The target is a density of 5.64 g/cm³ for In4Sb3N (P-43m), with a tolerance of 0.05 g/cm³. The share of In replaced by Al is varied, and each setting is calculated with PBE in VASP. Only the values 0, 25, 50, 75 and 100 % can be sampled in the calculations.

The search begins at 25 %, which gives 5.49 g/cm³. The value is too low. A second run, at 75 %, is needed to see which way to go. It gives 4.74 g/cm³. The direction was wrong. A run on the other side, at 0 %, gives 5.75 g/cm³. We found no setting that fits. 0 % and 25 % are neighbouring settings, and their results bracket the target of 5.64 g/cm³. Both fall outside the tolerance. 0 % gives the closest value, 5.75 g/cm³. A straight line between the two results meets the target at about 11 %.